A scan over the biaxial strain in the (001) plane to reach a wanted density for AlGaSbAs (Pmm2)

For AlGaSbAs (Pmm2), we look for the biaxial strain in the (001) plane at which the density comes to 4.877 g/cm³ within 0.006 g/cm³. All runs use SG4 and are done in VASP 6.6.1. Runs can be done at -2.4, -1.6, -0.8 and 0 %, but not at any setting in between or beyond.

The search begins at 0 %, with a result of 4.755 g/cm³.

The value we have is too low, and we know that stretching a crystal usually lowers its density. That points us to -1.6 %. This run gives 4.835 g/cm³.

A linear estimate from the last two runs points to about -2.44 %. We use -2.4 %, the nearest setting we can run, and obtain 4.878 g/cm³.

That falls close enough to 4.877 g/cm³, and the search is done.